This search aims to identify, among 11 crystals of three elements, one whose minimum optical phonon frequency equals 199 cm⁻¹ within 8 cm⁻¹. The minimum optical phonon frequency of each candidate is computed individually with PBEsol in the unnamed plane-wave code. The following table gives, for each candidate, the volume per atom taken from earlier calculations.

```
candidate  structure  volume per atom (Å³)
MgCd2Se3          Cc                 27.43
Mg6Se5S         C2/m                 19.75
ScAl3O6           R3                  9.23
WSiGe         P3_212                 14.10
Sc2AsO          R-3m                 14.96
GaHO2         Pmn2_1                  7.84
Cs4PdPt         R-3m                 43.45
TaMoSi          Fmmm                 15.02
NbMoSi4         C2/m                 13.86
HfTiC2        P4/mmm                 11.15
GaIn2Bi3       I-4m2                 35.82
```

Earlier results show a trend for crystals of three elements: those with a larger volume per atom mostly have a lower minimum optical phonon frequency. Candidates are chosen with this in mind.

Beginning with WSiGe, the calculation yields a minimum optical phonon frequency of 129 cm⁻¹.

This is below the target, so a crystal with a smaller volume per atom is taken next. The choice is ScAl3O6, whose volume per atom is 9.23 Å³, and it gives 240 cm⁻¹.

A straight line through the last two results puts the target at a volume per atom of about 11.03 Å³. Of the remaining candidates, HfTiC2 comes closest (11.15 Å³), and it gives 227 cm⁻¹.

Because the result lies above the target, the choice falls on a crystal with a larger volume per atom, namely NbMoSi4 (13.86 Å³). The calculated value is 196 cm⁻¹.

This crystal is therefore the one sought, and the search ends here.